For Ta2VN3 (P-6), I searched for the share of Ta replaced by Hf that gives a distance to the site's neighbours of 2.1389 Å within 0.0020 Å, using calculations with r2SCAN in VASP. The settings available to me were 0, 8.33, 16.67 and 25 %, and no others.

My first run, at 8.33 %, gave 2.1769 Å. With the value too high and only one point so far, I needed a second run to see the trend. At 16.67 % I got 2.1791 Å. To correct the wrong direction of the last step, I ran 0 % next and obtained 2.1376 Å. Since this lies within the tolerance, I took it as the final result and stopped. If I interpolate between the runs, exactly 2.1389 Å would be reached at about 0.28 %.